Target: mean nearest-neighbour distance of LiAg3O2 (Ibam) equal to 2.075 Å, within 0.001 Å. The biaxial strain in the (001) plane needed is found from PBEsol calculations in VASP. Only the settings 0, +0.75, +1.5 and +2.25 % are available for calculation.

The search begins at 0 %, which gives 2.056 Å.

Because stretching a crystal usually moves its atoms apart, and the value obtained so far is too low, the search was moved to +1.5 %. This run gave 2.068 Å.

By a straight line through the two latest results, the target lies at about +2.38 %. The run at +2.25 %, nearest to it, gives 2.075 Å.

This falls within the tolerance, so no further settings were tried.